Searching crystals that contain lead for a given minimum direct gap

Find which of 13 crystals that contain lead has a minimum direct gap within 0.08 eV of 0.37 eV. Each candidate is calculated in turn, using AM05 in Quantum ESPRESSO 7.5. Structural relaxation had been carried out beforehand with PBE.

Known values of mean atomic mass for the candidates:

\begin{tabular}{lrr}
\hline
candidate & structure & mean atomic mass (u) \\
\hline
MgPbC2N4 & C2/m & 38.94 \\
Pb4TeSe2S & R3m & 143.30 \\
SnPbO3 & P4mm & 74.78 \\
ZrTiPb2O6 & Pmm2 & 64.95 \\
BaSn2PbO6 & P4/mmm & 67.79 \\
HfTiPb2O6 & Pmm2 & 73.68 \\
TiSnPb2O6 & P4/mmm & 67.70 \\
SnPbTe2 & R-3m & 145.28 \\
ScNbPb2O6 & Pmm2 & 64.83 \\
Pb7Se5S2 & Immm & 136.38 \\
PbSb2O6 & P-31m & 60.75 \\
La2GePbO6 & I4/m & 65.36 \\
Pb4TeSe2S & Pm & 143.30 \\
\hline
\end{tabular}

Earlier results suggest that, for crystals that contain lead, a higher mean atomic mass usually comes with a smaller minimum direct gap, so we choose accordingly.

First, MgPbC2N4: 1.59 eV.

The value is too high. Moving to a higher mean atomic mass, SnPbO3 (74.78 u) gives 1.70 eV.

Contrary to the rule of thumb, SnPbO3 took the result further from the target. The mean atomic mass alone does not decide the matter, and we go on. Since the value exceeds the target, we choose a higher mean atomic mass: Pb4TeSe2S (R3m) (143.30 u), which gives 0.53 eV.

Too high. We therefore take SnPbTe2, whose mean atomic mass is higher (145.28 u), and obtain 0.38 eV.

That is close enough to the target, so this crystal is the answer.